Locating a target band gap among crystals with the zinc-blende structure

A band gap of 1.4 eV, to within 0.1 eV, is the aim of a search among 10 crystals with the zinc-blende structure. Candidates are calculated one at a time with optB86b-vdW in VASP.

The volume per atom of each candidate is known from earlier calculations and is listed below.

\begin{tabular}{lr}
\hline
candidate & volume per atom (Å³) \\
\hline
CuBr & 22.708 \\
BAs & 13.902 \\
ScN & 14.432 \\
AlN & 10.569 \\
InAs & 28.987 \\
LiCl & 20.355 \\
SiGe & 21.952 \\
InP & 25.944 \\
GaAs & 23.219 \\
GaSb & 29.249 \\
\hline
\end{tabular}

The choice is guided by earlier results for crystals with the zinc-blende structure, in which those with a larger volume per atom mostly have a smaller band gap. The first candidate is LiCl, for which a band gap of 6.0 eV is obtained. The value lies above the target. The next candidate, GaSb, has a larger volume per atom (29.249 Å³) and yields 0.0 eV. Linear estimation from the last two results gives a volume per atom of about 27.174 Å³. The nearest remaining candidate, InP (25.944 Å³), is calculated and gives 0.5 eV. From a linear estimate through the last two results, the target corresponds to a volume per atom of about 19.995 Å³. The closest remaining candidate is SiGe, with 21.952 Å³, which yields 0.6 eV. The search ends without a match. The volume per atom of the wanted crystal is placed between 20.355 Å³ and 21.952 Å³ by the results so far and by the rule that guided the search. None of the candidates not yet tried lies in that range. Closest was SiGe, at 0.6 eV.